The aim was a mean nearest-neighbour distance of 2.6403 Å for LiGaSeS (P3m1), to within 0.0030 Å, by adjusting the share of Li replaced by Na. The calculations used MACE-MPA-0 in MACE. It should be said that the calculations are restricted to 0, 33.3, 66.7 and 100 %.

At 0 %, the calculation gives 2.5713 Å.

An extreme setting was used first, and the value it produced is too low. The remaining options are all on one side, so the next run is at 33.3 %, with the result 2.5828 Å.

Since the previous step helped but did not suffice, 66.7 % was tried next and gave 2.5985 Å.

Going further in the same direction, at 100 %, the result was 2.6396 Å.

With the result inside the tolerance, the search stops at this point.